### Picking a crystal from crystals that contain vanadium by its bulk modulus

Using PET-OMat-S in UPET 0.3.1, we calculate the bulk modulus of 8 crystals that contain vanadium one by one until a value of 174 GPa, within 6 GPa, turns up. The table below lists the formation energy for each candidate, taken from earlier calculations.

| candidate | formation energy (eV/atom) |
|---|---|
| VCr3Te6 (R-3) | -0.265 |
| VGaCo2 (Pm-3m) | -0.256 |
| VMo2N3 (P-6) | -0.581 |
| Hf3VB4 (Pm) | -0.702 |
| TaVSi4 (P6_222) | -0.450 |
| V2NiPtSi4 (Pm) | -0.394 |
| TiVSi2Ge2 (F222) | -0.369 |
| TaVSe8 (P422) | -0.446 |

Earlier results for crystals that contain vanadium point to a trend. A higher formation energy mostly comes with a lower bulk modulus, so we pick candidates accordingly. We start with V2NiPtSi4. Its bulk modulus comes out as 157 GPa. Because the result is too low, TaVSe8 is calculated next. Its formation energy of -0.446 eV/atom is lower, and it yields 48 GPa. The rule of thumb fails for TaVSe8, whose result moved away from the target. The formation energy alone does not settle it, so we keep going. Because the result is too low, VMo2N3 is calculated next. Its formation energy of -0.581 eV/atom is lower, and it yields 291 GPa. The last value is too high. A higher formation energy points to TaVSi4, at -0.450 eV/atom, which gives 178 GPa. The value is within the tolerance, so the search ends with this crystal after four runs.